We are looking for a crystal among 13 films that contain indium whose band gap is 0.70 eV, to within 0.04 eV. Each candidate is calculated with PBE in VASP, one after the other. For each candidate, the mean nearest-neighbour distance is known from previous calculations, as listed below.

```
candidate            crystal structure                     film  mean nearest-neighbour distance (Å)
In5Sb3As2(100)                   I-4m2                    6.9 Å                                 2.76
GaInN2(010)                         Cm                    8.5 Å                                 1.98
AlInSbN(11-20)                     R3m                    5.9 Å                                 2.12
InP(110)                     rock salt                    7.8 Å                                 2.64
Ga2InN3(100)                    Cmc2_1                   15.0 Å                                 1.97
LiInCdNi(110)                    F-43m                    6.8 Å                                 2.72
InPbTe2(11-20)                    R-3m                    6.8 Å                                 3.09
Al2In3Sb3As2(11-20)                R3m                    6.7 Å                                 2.66
GaInAsP(100)                    Pmn2_1                    8.3 Å                                 2.44
Ga3In2As5(11-20)                   R3m                    6.3 Å                                 2.52
InAu2Pd2Sn3(10-10)                   –  15 Å, In at the surface                                 2.76
AlIn4SbP4(010)                      Cm                    6.3 Å                                 2.52
AlIn2P3(10-10)                   P-3m1                   13.2 Å                                 2.54
```

Within films that contain indium, earlier results link a larger mean nearest-neighbour distance to a smaller band gap in most cases. This relation shapes the choice of candidates.

The search begins with InAu2Pd2Sn3(10-10), with a band gap of 0.00 eV. The target lies higher, so we went to a crystal with a smaller mean nearest-neighbour distance: AlInSbN(11-20), at 2.12 Å, which gives 0.00 eV. The result is below the target, which points to a crystal with a smaller mean nearest-neighbour distance. Next is Ga2InN3(100) (1.97 Å), giving 1.06 eV. Drawing a straight line through the last two results, we expect the target at a mean nearest-neighbour distance of roughly 2.02 Å. GaInN2(010), with 1.98 Å, is the nearest remaining candidate and gives 0.69 eV. The result lies close enough to 0.70 eV, which makes this crystal the one we wanted. The search ended after four runs.